### Finding the isotropic strain that gives Ta (bcc) the wanted volume per atom

I want to find the isotropic strain at which Ta (bcc) has a volume per atom of 19.30 Å³, to within 0.08 Å³. The runs use PBEsol in the unnamed code. The calculations can be set up at 0, +2.04, +2.91 and +3.24 %, and at no other settings.

The first run, at 0 %, gives 17.67 Å³. So far the result is too low. It is known that a stretched lattice has more volume per atom. That points to +2.04 % as the next setting, and it gives 18.79 Å³. A straight line through the last two runs reaches the target at about +2.97 %. The nearest available setting is +2.91 %, which gives 19.27 Å³. That is close enough to the target of 19.30 Å³, and the search stops after three runs.